The question is which strain along [0001] under uniaxial stress gives MoN (P6_3mc) a volume per atom of 10.19 Å³, allowing 0.01 Å³. It is settled by PBE calculations in VASP. The data cover the settings 0, +0.75, +1.5 and +2.25 % and no others.

The first run, at 0 %, gives 10.13 Å³. The value so far is too low. Since stretching a crystal usually gives it more volume, the next setting is +0.75 %, on the side this points to. It gives 10.16 Å³. Drawing a straight line through the two latest results puts the target near +1.50 %. At +1.5 %, the nearest setting, the result is 10.19 Å³. Here the result is close enough to 10.19 Å³ to fall within the tolerance, which ends the search.